For TaVN2 (P-6m2), we search for the pressure that yields a volume per atom of 9.690 Å³, allowing a deviation of 0.020 Å³. Each trial is a calculation with r2SCAN in VASP 6.6.1. In answering it, we can draw only on calculations at 0, 3, 6 and 12 GPa, the settings at which runs are possible.

Starting at 0 GPa, we obtain 9.765 Å³.

The result up to this point is too high. It is known that pressure lowers the volume per atom, so the setting has to be shifted accordingly, and with 6 GPa the calculation gives 9.602 Å³.

If the last two results are joined by a straight line, the target falls at about 2.8 GPa. The closest setting on offer is 3 GPa, which gives 9.682 Å³.

The result is close enough to the target value of 9.690 Å³ to fall within the tolerance, and the search is complete after three runs.